Finding the biaxial strain in its plane at which HfMoTe4 (single layer) reaches a target work function

The aim is the biaxial strain in its plane at which HfMoTe4 (single layer) has a work function of 5.024 eV, to within 0.010 eV. Calculations use PBEsol in GPAW. The available settings are -0.8, 0, +0.8 and +1.6 %. No other setting can be run.

Starting at 0 %, the result is 5.103 eV.
The value is too high. One run gives no direction, so the next run is at +1.6 %, giving 5.226 eV.
A straight line through the last two runs reaches the target at about −1.03 %. The nearest available setting, −0.8 %, gives 5.030 eV.
Since the result is within the tolerance, the search ends.